## Searching among crystals of three elements for a chosen transverse speed of sound

Calculations with PBEsol in the unnamed code are made one candidate at a time, to find which of 11 crystals of three elements has a transverse speed of sound of 2.893 km/s, within 0.050 km/s.

Known values of mean atomic mass for all candidates are collected below.

```json
[
  {"candidate": "TiGa2Ag (I-4m2)", "mean atomic mass (u)": 73.80},
  {"candidate": "In2Ni3Pd (P-6m2)", "mean atomic mass (u)": 85.36},
  {"candidate": "MgNi5Te6 (P-31m)", "mean atomic mass (u)": 90.28},
  {"candidate": "Mn2Sb2O7 (Fd-3m)", "mean atomic mass (u)": 42.31},
  {"candidate": "Zn3TeS2 (P3m1)", "mean atomic mass (u)": 64.64},
  {"candidate": "TiAl2Ir (I-4m2)", "mean atomic mass (u)": 73.51},
  {"candidate": "CdGeAs2 (I-42d)", "mean atomic mass (u)": 83.72},
  {"candidate": "Ir3RuO8 (Immm)", "mean atomic mass (u)": 67.14},
  {"candidate": "CoRuSi2 (P4/mmm)", "mean atomic mass (u)": 54.04},
  {"candidate": "Al4RuOs (Pmc2_1)", "mean atomic mass (u)": 66.54},
  {"candidate": "In5AsP4 (I-4)", "mean atomic mass (u)": 77.29}
]
```

Among crystals of three elements, a higher mean atomic mass has mostly gone together with a lower transverse speed of sound in earlier results, and that pattern guides the search.

A calculation for CoRuSi2 opens the search and yields 3.368 km/s. Above the target, then. Next in line is Al4RuOs, chosen for its higher mean atomic mass of 66.54 u, and it gives 3.298 km/s. Since the value is above the target, In5AsP4 follows, its mean atomic mass of 77.29 u being higher. It returns 2.507 km/s. By a linear estimate from the last two results, the target lies near a mean atomic mass of 72.04 u. The closest remaining candidate is TiAl2Ir, at 73.51 u, which yields 2.917 km/s. That matches the target of 2.893 km/s, so this crystal is the one sought.